The search covers 8 crystals that contain zirconium, and ends when a candidate with a maximum zone-centre phonon frequency without LO shift of 408 cm⁻¹, within 20 cm⁻¹, is found. Each PET-OMat-S calculation is done in UPET.

Each candidate's volume per atom is already known from earlier work and is given in the table below.

\begin{tabular}{lr}
\hline
candidate & volume per atom (Å³) \\
\hline
Zr2VN3 (P-3m1) & 11.1 \\
ZrSi3Ge4 (P3m1) & 23.6 \\
Zr2Ti5C3N4 (R3m) & 10.7 \\
ZrHf3O8 (P-43m) & 11.1 \\
Zr3Nb2Al (R32) & 20.4 \\
Zr2CoAg (Amm2) & 18.6 \\
ZrFe2O4 (spinel) & 12.6 \\
ZrTiPt2Si2 (Pmn2\_1) & 15.8 \\
\hline
\end{tabular}

Earlier results for crystals that contain zirconium show that those with a larger volume per atom mostly have a lower maximum zone-centre phonon frequency without LO shift, which guides the choice of candidate. The search starts with ZrFe2O4, which gives 711 cm⁻¹. As the result is too high, the search moves to a larger volume per atom, choosing Zr2CoAg (18.6 Å³). This gives 197 cm⁻¹. The last two results, joined by a straight line, reach the target at a volume per atom of approximately 16.1 Å³. The next candidate is therefore ZrTiPt2Si2 (15.8 Å³), giving 404 cm⁻¹. This is the crystal being sought, so the search ends here.